Which of 10 crystals that contain lanthanum has a bulk modulus of 175 GPa, within 6 GPa? Candidates were calculated one at a time using r2SCAN+rVV10 in the unnamed code.

Earlier calculations had given the following values of mean nearest-neighbour distance for the candidates.

| candidate | structure | mean nearest-neighbour distance (Å) |
|---|---|---|
| LaYI2O2 | Imma | 2.65 |
| La2Zr2O7 | Fd-3m | 2.17 |
| LaYGeI2 | P2/m | 3.06 |
| LaBiI2O2 | P4mm | 2.71 |
| LaLuZr2O7 | Imma | 2.13 |
| La2MnCdO6 | R-3 | 2.03 |
| Ba2LaNbO6 | C2/m | 2.17 |
| LaBiTe2O | P4/nmm | 2.73 |
| LaPd5 | P6/mmm | 2.74 |
| La2GeI2 | C2/m | 3.17 |

The choice was guided by earlier results for crystals that contain lanthanum, among which a larger mean nearest-neighbour distance mostly went with a lower bulk modulus.

The search started with LaYGeI2, which gave 26 GPa. Since the value fell short of the target, La2Zr2O7 was chosen for its smaller mean nearest-neighbour distance of 2.17 Å. The result was 174 GPa. This crystal fulfilled the target, 175 GPa, and the search ended after two runs.